In this search, the setting that changes is the biaxial strain in the (010) plane, and the goal is a density of 6.58 g/cm³ for In2Cd3SnO8 (Cm), within 0.01 g/cm³. All runs use SevenNet-l3i5+D3(BJ) in SevenNet. The calculations can only be carried out at a fixed set of settings, namely -0.8, 0, +0.8 and +1.6 %.

The first run, at 0 %, gives 6.63 g/cm³.

It is known that stretching a crystal usually lowers its density. Because the result obtained so far is too high, the next run uses +0.8 %, and it yields 6.58 g/cm³.

This is close enough to the target of 6.58 g/cm³, so the search stops after two runs.